The aim here is to find the strain along [11-20] under uniaxial stress at which ScZnInO4 (R3m) has an effective hole mass of 1.978 mₑ, give or take 0.010 mₑ. Each run uses LDA in VASP 6.6.1. Runs can be done only at -2, -1, 0, +1 and +2 %, and at no other settings.

We start at 0 %, which gives 1.878 mₑ. The result falls short of the target. To see which way to go, a second run at −1 % follows, giving 1.795 mₑ. A linear estimate from the last two runs points to about +1.2 %. The closest setting we can use is +1 %, and it gives 1.912 mₑ. Using a straight line through the two latest runs, the estimate is about +2.1 %. The nearest setting available is +2 %. Result: 1.972 mₑ. That falls within tolerance, which finishes the search in four runs.

For reference, the runs described so far are collected below in the order in which they were made.

<table>
<tr><th>strain (%)</th><th>hole mass (mₑ)</th></tr>
<tr><td>0</td><td>1.878</td></tr>
<tr><td>−1</td><td>1.795</td></tr>
<tr><td>1</td><td>1.912</td></tr>
<tr><td>2</td><td>1.972</td></tr>
</table>